Search among crystals of three elements for a specified density

Calculations with PET-OMat-S in UPET 0.3.1 were performed for one candidate at a time, in order to identify among 13 crystals of three elements one whose density is 9.88 g/cm³, within 0.40 g/cm³. The mean atomic mass of each candidate is already known and is listed below.

| candidate | structure | mean atomic mass (u) |
|---|---|---|
| V5C2N3 | R-3m | 32 |
| ZnAl3Pt12 | P4/mmm | 155 |
| Co7NiSi8 | R3 | 43 |
| SrVP2 | I4/mmm | 50 |
| HfTa2N3 | P-6m2 | 97 |
| Ti2SeS | P-6m2 | 52 |
| HfCoF6 | Fm-3m | 44 |
| CrCoB8 | P2/m | 20 |
| Mn2ZnAu | P4/mmm | 93 |
| CoNiW2 | P4/mmm | 121 |
| Co5Ag6Ir | P3m1 | 95 |
| ZrCo2Sn | Heusler | 82 |
| NiAuS2 | R-3m | 80 |

Among crystals of three elements, a higher mean atomic mass has been found in earlier results to go mostly with a higher density, and the choice of candidates was guided accordingly.

1. First, CrCoB8 was calculated, yielding a density of 4.49 g/cm³.
2. As the value fell short of the target, NiAuS2, whose mean atomic mass is higher at 80 u, was calculated next and gave 7.48 g/cm³.
3. Drawing a straight line through the last two results gives a mean atomic mass of about 128 u. Calculation of CoNiW2, the nearest remaining candidate at 121 u, yielded 14.95 g/cm³.
4. By a linear estimate from the two latest results, the target corresponds to a mean atomic mass of about 93 u. The closest remaining candidate, Mn2ZnAu at 93 u, yielded 10.08 g/cm³.

At 10.08 g/cm³, the result for Mn2ZnAu meets the target, and the search was concluded after four runs.